# Finding the biaxial strain in the (100) plane that gives ReMoS4 (Cm) a chosen density

For ReMoS4 (Cm) we are looking for the biaxial strain in the (100) plane that gives a density of 6.63 g/cm³, with a tolerance of 0.01 g/cm³. The calculations use PBE+D3(BJ) in VASP 6.6.1. The settings we can run are -0.5, 0, +0.5 and +1 %, and those are the only ones available to us.

We begin at 0 %, which gives 6.66 g/cm³.

The value so far is too high. We know that stretching a crystal usually lowers its density, so the next setting should be on the side this points to. That is +0.5 %, and it gives 6.62 g/cm³.

This is close enough to 6.63 g/cm³, and we can stop after two runs.